Which of 14 crystals of space group Pmn2_1 has a density of 4.97 g/cm³, to within 0.30 g/cm³? Candidates are calculated one after another with PBEsol in VASP.

The values of the mean atomic mass, known beforehand for all candidates, are given in the table below.

```
candidate	mean atomic mass (u)
ZrCoSi2	51.58
MgZn3S4	43.59
MgSnO2	43.75
TiMnSi2	39.74
AgIrGe2	111.34
Si3Sn	50.74
MnCu2SiS4	42.29
CoAuSiGe	89.15
ZrTiPt2Si2	97.57
Cr2SbAs	75.17
KLaSiCO6	31.41
TaIrO4	72.86
CuSnSb	101.34
ZnBi2O6	64.37
```

For crystals of space group Pmn2_1, previous results show a tendency for the density to be higher where the mean atomic mass is higher. This is used to guide the search. Cr2SbAs is taken as the starting candidate, and its density is found to be 7.37 g/cm³. Too high, so ZrCoSi2 is tried next, with a lower mean atomic mass of 51.58 u. Its result is 6.16 g/cm³. With the value too high, TiMnSi2 is chosen next for its lower mean atomic mass of 39.74 u. The calculation returns 5.14 g/cm³. With this result inside the tolerance, the crystal sought has been found after three runs.